**Solution: choosing one of the crystals that contain sulfur by its maximum zone-centre phonon frequency without LO shift**

I search 8 crystals that contain sulfur for a maximum zone-centre phonon frequency without LO shift of 302.1 cm⁻¹, allowing 7.0 cm⁻¹. One candidate at a time, I compute the maximum zone-centre phonon frequency without LO shift with PBE+D3(BJ) in Quantum ESPRESSO.

For each candidate I already know the volume per atom from earlier calculations:

```
candidate        volume per atom (Å³)
Al4SeS3 (P3m1)                  22.17
GeS2 (P4_2/nmc)                 21.94
PbS2 (P4_2/nmc)                 25.78
SnS2 (P4_2/nmc)                 25.39
GaS (P-6m2)                     21.49
GeSeS (P3m1)                    20.78
SiS2 (P4_2/nmc)                 20.51
SbSBr (Pnma)                    26.13
```

I choose using a trend from earlier results for crystals that contain sulfur: where the volume per atom is larger, the maximum zone-centre phonon frequency without LO shift is mostly lower. For GeS2, my first candidate, I obtain 448.9 cm⁻¹. The result is above the target. Next I try PbS2, whose volume per atom is larger (25.78 Å³), and obtain 298.1 cm⁻¹. That matches the target of 302.1 cm⁻¹ within the tolerance, so I stop here.